**A target band gap among crystals that contain barium**

Using GLLB-SC in GPAW, we go through 14 crystals that contain barium one at a time, looking for a band gap of 2.905 eV within 0.200 eV. For the structures, we relied on a prior relaxation with PBEsol. Here are the candidates with their known mean atomic mass:

| candidate | mean atomic mass (u) |
|---|---|
| Ba3SrBr2N2 (Pm) | 85.9 |
| BaSrZr2O6 (Fm-3m) | 50.3 |
| BaCaTi2O6 (Amm2) | 36.9 |
| BaCl2 (Pnma) | 69.4 |
| BaSrTi2O6 (Pmm2) | 41.7 |
| BaS (rock salt) | 84.7 |
| Ba2PCl (R-3m) | 85.3 |
| Ba4Sb2O (I4/mmm) | 115.5 |
| Ba3PbTe4 (Pm-3m) | 141.2 |
| BaZr2PbO6 (P4/mmm) | 62.3 |
| Ba2HfTiO6 (Amm2) | 59.7 |
| Ba2CdWO6 (Fm-3m) | 66.7 |
| BaMgZrHfO6 (Pmmm) | 52.7 |
| BaTlSiH (P3m1) | 92.7 |

Among crystals that contain barium, a higher mean atomic mass mostly goes with a smaller band gap, according to earlier results. That helps us pick the next candidate.

Starting with BaSrTi2O6, we get 3.881 eV. Too high, so we move to a higher mean atomic mass and try BaMgZrHfO6 (52.7 u), which gives 5.804 eV. The result for BaMgZrHfO6 moved away from the target, against the rule of thumb, so the mean atomic mass is not all that counts. We carry on with the search. Since the result is above the target, we pick BaTlSiH, with a higher mean atomic mass of 92.7 u. Result: 0.219 eV. The last two results, joined by a straight line, suggest a mean atomic mass of about 73.5 u. Nearest among the rest is BaCl2 with 69.4 u, and it comes out at 8.655 eV. By a linear estimate, the target should sit at a mean atomic mass near 85.3 u. So we try Ba2PCl, whose mean atomic mass of 85.3 u is closest, and obtain 2.778 eV. That is within the tolerance, so the search is over.